In this example, the share of Sb replaced by Bi is sought at which the mean nearest-neighbour distance of TaFeSb (half-Heusler) reaches 2.563 Å, within 0.002 Å. The question is answered by calculations with PBEsol in CP2K. Calculations can be run only at the following settings: 0, 25, 50, 75 and 100 %.

The search is started at 50 %, where 2.586 Å is obtained.
The result is too high, but with only one run it is not known which way the setting should be changed. A second run is therefore made at 75 %, and 2.596 Å is obtained.
Since the last step went the wrong way, a setting on the other side is tried next: 25 %. This gives 2.569 Å.
The direction of the last step was correct, but a larger change is needed. The calculation is therefore repeated at 0 %, and 2.564 Å is found.
The target is therefore met within the tolerance, and the search ends here after four runs.